**GaIn3N4 (Pm): adjusting share of In replaced by Al to reach a required density**

The task is to find the share of In replaced by Al at which GaIn3N4 (Pm) has a density of 4.08 g/cm³, to within 0.10 g/cm³. Calculations with PET-MAD-S 1.6, run in UPET, are used for this. Calculations are available only at the following settings: 0, 33.3, 66.7 and 100 %.

The first run, at 66.7 %, gives 5.17 g/cm³. The target is lower than this. A second run, at 0 %, is needed to see in which direction to proceed, and it gives 6.76 g/cm³.

The value moved away from the target, so the direction is reversed. At 100 % the result is 4.02 g/cm³. Since this value is within the tolerance, no further run is needed. In total, the search took three runs. By interpolation, 4.08 g/cm³ itself corresponds to about 98.3 %.